Search over strain along [110] under uniaxial stress for Zr3GeO8 (I-42m), target mean nearest-neighbour distance 1.9387 Å within 0.0005 Å, using PET-MAD-S 1.6 in UPET. Settings other than -2, -1, 0, +1 and +2 % cannot be run.

At 0 % the result is 1.9454 Å. Because stretching a crystal usually moves its atoms apart and the current value is too high, -2 % is tried next. It gives 1.9385 Å. This lies within tolerance. No further runs are needed.